Goal: find the uniaxial strain along z at which TiO2 (anatase) has a shortest interatomic distance of 1.917 Å (±0.001 Å). All runs used PBEsol in the unnamed code. Runs are only available at -3, -2.4, -1.8, -1.2, -0.6 and 0 %.

At 0 % the result is 1.928 Å. So far the result is too high. Because stretching a crystal usually moves its atoms apart, the setting moves to -1.8 %, which gives 1.922 Å. A linear estimate from the last two runs points to about -3.30 %, so I ran the nearest setting, -3 %: 1.918 Å. Close enough to 1.917 Å, so that ends the search after three runs.